Identifying a crystal with a given effective hole mass among crystals of 5 elements

Among 15 crystals of 5 elements, the crystal with an effective hole mass of 0.839 mₑ, within 0.100 mₑ, was searched for by calculating candidates individually with LDA in VASP. Prior calculations have established the minimum direct gap of all the candidates, and we summarise them as follows.

\begin{tabular}{lrr}
\hline
candidate & structure & minimum direct gap (eV) \\
\hline
LaScAlBiO6 & R3 & 2.94 \\
Ba3TaGa3Si2O14 & P321 & 4.02 \\
HfSiGePbO8 & P-1 & 1.39 \\
Ba3NbGa3Si2O14 & P321 & 3.73 \\
NbAlSiGeO8 & I-4m2 & 3.85 \\
Li2SnBiAsS6 & P3 & 1.28 \\
BaSrZrTiO6 & Pmmm & 2.39 \\
Cs2Zn2Sb2SeS5 & Cm & 0.95 \\
MgCu2SiSe3S & Cm & 1.06 \\
Cs2Hg2Sb2SeS5 & Cm & 1.31 \\
AlInCu2SeS3 & P1 & 0.70 \\
SrTiSnPbO6 & I-4 & 2.90 \\
SrCaTi4Sn2O12 & I4/mmm & 1.40 \\
ZrTiCd2S2O4 & I4mm & 0.79 \\
Hf4TiSi2GeO16 & P-4m2 & 4.16 \\
\hline
\end{tabular}

The selection relied on a trend seen in earlier results for crystals of 5 elements, in which a larger minimum direct gap usually accompanies a larger effective hole mass.

The initial candidate was Cs2Hg2Sb2SeS5, whose effective hole mass came out at 0.607 mₑ.

To raise the value, a candidate with a larger minimum direct gap was selected. SrCaTi4Sn2O12, with 1.40 eV, gave 0.884 mₑ.

As the value lies within the tolerance, this is the crystal sought, found after two runs.